This section determines which biaxial strain in the (0001) plane brings the density of Ti2Mo2C3 (R3m) to 6.530 g/cm³ within 0.020 g/cm³, using PBE in SIESTA 5.4.2. Calculations are available only at -1, 0, +1 and +2 %.

A first calculation at 0 % yields 6.675 g/cm³. It is known that stretching a crystal usually lowers its density. Given a result that is too high, the search continued with +1 %, which gave 6.582 g/cm³. From a linear estimate through the last two points, the target lies at about +1.6 %. The next run therefore uses +2 % and gives 6.491 g/cm³. The neighbouring settings +1 % and +2 % give results on either side of 6.530 g/cm³, both outside the tolerance. No setting in the search satisfies it. The best available is +2 %, with 6.491 g/cm³, while a linear estimate puts the target at about +1.6 %.